At which strain along the line at right angles to a shortest lattice vector under uniaxial stress does the mean nearest-neighbour distance of PtSnSe2S2 (single layer) reach 2.4776 Å, within 0.0005 Å? Calculations with r2SCAN in GPAW answer this. We are restricted to the settings 0, +0.5, +1 and +2 %, since these are the only ones for which calculations can be run.

At +2 %, the starting point, the result is 2.4827 Å.

The value so far is too high. Since stretching a crystal usually moves its atoms apart, the next setting lies on the side that corrects this, and it is +1 %. It gives 2.4791 Å.

A linear estimate from the last two runs places the target near +0.58 %. We take the nearest available setting, +0.5 %, and obtain 2.4766 Å.

The search ends without a setting that meets the tolerance. The neighbouring settings +0.5 % and +1 % give results on either side of 2.4776 Å, and of these +0.5 % comes closest, with 2.4766 Å. Interpolating linearly between them places the target at about +0.70 %.